Screening of crystals that contain silicon for a target density of states near the Fermi level

The question addressed is which of 12 crystals that contain silicon has a density of states near the Fermi level of 0.77 states/eV per atom, within 0.02 states/eV per atom. The density of states near the Fermi level is calculated one candidate at a time with TPSS in Quantum ESPRESSO. Relaxation of the crystal structures was carried out earlier with r2SCAN. The following table gives the mean atomic mass, already known, for each candidate.

| candidate | structure | mean atomic mass (u) |
|---|---|---|
| Si7C | Pm | 26.1 |
| CaSi2 | R-3m | 32.1 |
| WSi2 | I4/mmm | 80.0 |
| CaSi2 | I4_1/amd | 32.1 |
| Mo2Si | P-62m | 73.3 |
| LaZr3Si4 | Pm | 65.6 |
| Ti2PtSi2 | P4/mbm | 69.4 |
| ZrTiSi2 | Pmc2_1 | 48.8 |
| SiC | NiAs type | 20.0 |
| La2AlSi | Amm2 | 83.2 |
| Ti2PdSi2 | P4/mbm | 51.7 |
| CaSi2 | fluorite | 32.1 |

In choosing candidates, use is made of earlier results for crystals that contain silicon, in which a higher density of states near the Fermi level was mostly found where the mean atomic mass was higher. A first calculation was made for CaSi2 (fluorite), giving 0.40 states/eV per atom. To bring the result up, a candidate with a higher mean atomic mass is needed. The next calculation is for LaZr3Si4, with a mean atomic mass of 65.6 u, and gives 0.44 states/eV per atom. Since the result was too low, La2AlSi was chosen next for its higher mean atomic mass of 83.2 u. A value of 0.78 states/eV per atom was obtained. The target of 0.77 states/eV per atom is met by this crystal, so the search is ended here.